## Locating the strain along [010] under uniaxial stress at which TiAl2Cu (Imm2) reaches a target volume per atom

Calculations with PBE in VASP determine at which strain along [010] under uniaxial stress the volume per atom of TiAl2Cu (Imm2) comes to 15.374 Å³ within 0.020 Å³. The available settings are limited to 0, +1.5, +3 and +4.5 %.

The search begins at 0 %, which gives 15.124 Å³. So far the result is too low. From physics, stretching a crystal usually gives it more volume. This points to +3 %, and the run gives 15.363 Å³. This value is within the tolerance, which ends the search.